The study seeks the strain along [111] under uniaxial stress at which NaI (rock salt) has a band gap of 4.41 eV, within 0.01 eV. We run r2SCAN in GPAW to find it. Runs are available at -4.5, -3, -1.5 and 0 % and at no other setting.

Our first run uses -4.5 % and returns 4.30 eV. With the first run at an end setting already too low, the search continues in the one direction left open. It tries -3 % and obtains 4.36 eV.

The last two runs define a straight line that hits the target at about -1.8 %. We calculate at the nearest available setting, -1.5 %, which gives 4.40 eV. This is within the tolerance, so the search ends.